The density of V3Si (Pm-3n) is to reach 5.767 g/cm³, within 0.010 g/cm³, by a suitable choice of biaxial strain in the (001) plane. Calculations with MACE-MPA-0 in MACE find it. Runs are possible only at -2, -1, 0, +1 and +2 %.

We begin at 0 % and obtain 5.917 g/cm³.

So far the result is too high, and stretching a crystal usually lowers its density. This points to +2 %, which gives 5.772 g/cm³.

This lies within the tolerance, so the search ends after two runs.